Setting the band gap of ZnTe (zinc blende) by adjusting the shear strain between [001] and [110]

At which shear strain between [001] and [110] does the band gap of ZnTe (zinc blende) reach 1.54 eV, within 0.01 eV? Calculations with SCAN+rVV10 in VASP answer this. Calculations can only be carried out at the following settings: 0, +1.5, +3 and +4.5 %.

The first run, at 0 %, gives 1.66 eV. Next comes +1.5 %, which gives 1.61 eV. It is chosen because the first run, made at the extreme setting, gave a value that was too high, so only settings on the opposite side are left to try. From a straight line through the two latest points, the target should be near +3.6 %. At +3 %, the nearest possible setting, we get 1.54 eV. No more runs are needed, since this result is within the tolerance of the target.